**Finding the strain along [11-20] under uniaxial stress that gives AlN (wurtzite) a target volume per atom**

I look for the strain along [11-20] under uniaxial stress that gives AlN (wurtzite) a volume per atom of 10.546 Å³, within 0.010 Å³. Method: PBE, run in VASP 6.6.1. The available settings are -4.5, -3, -1.5 and 0 %, and nothing in between.

I begin with −4.5 % and get 10.361 Å³. I need to correct a value that is too low. Given that stretching a crystal usually gives it more volume, the setting to try is −3 %. It yields 10.456 Å³. A straight line through the last two runs reaches the target at about −1.6 %. The nearest setting available is −1.5 %, which gives 10.546 Å³. This is close enough to 10.546 Å³. The search ends after three runs.

The table lists every run so far, in the order of execution.

```
strain (%)  volume per atom (Å³)
−4.5                      10.361
−3                        10.456
−1.5                      10.546
```